I wanted the pressure at which Ru (hcp) has a density of 12.889 g/cm³, to within 0.030 g/cm³. To find it, I ran PET-OMAD-S in UPET. I have 0, 4, 8, 12 and 16 GPa to choose from when setting up runs, and nothing in between.

Starting at 0 GPa, I get 12.609 g/cm³. The result so far is too low. Since pressure raises the density, I moved to 4 GPa, which gives 12.761 g/cm³. The linear estimate from the last two points is about 7.4 GPa. I ran the closest available setting, 8 GPa, and got 12.908 g/cm³. The target of 12.889 g/cm³ is met within the tolerance, and the search stops.